The task was to find a crystal with a maximum zone-centre phonon frequency without LO shift of 362.9 cm⁻¹, within 6.0 cm⁻¹, among 10 crystals that contain selenium. Calculations used vdW-DF-C09 in SIESTA 5.4.2, one crystal after another.

Each candidate came with a known mean atomic mass, shown below.

```
candidate	mean atomic mass (u)
PtSe2 (CdI2 type)	117.67
GaHgSe2 (R-3m)	107.06
PtSnSeS3 (P3m1)	81.49
MgZn2SeS2 (P3m1)	49.69
TiSe (NiAs type)	63.42
Zn2TeSe (P3m1)	84.33
Sn3Se2S (P-3m1)	91.02
Ag3AsSe4 (I-42m)	89.30
WSe2 (P6_3/mmc)	113.93
AlGaSe5 (I-4)	70.22
```

We relied on a trend seen in crystals that contain selenium. Where the mean atomic mass was higher, the maximum zone-centre phonon frequency without LO shift was mostly lower. The next candidate was picked on that basis.

The first candidate was Ag3AsSe4. Its maximum zone-centre phonon frequency without LO shift came out as 239.4 cm⁻¹.

This was too low. We picked MgZn2SeS2, with a lower mean atomic mass of 49.69 u. The result was 366.5 cm⁻¹.

This crystal met the target of 362.9 cm⁻¹. The search ended.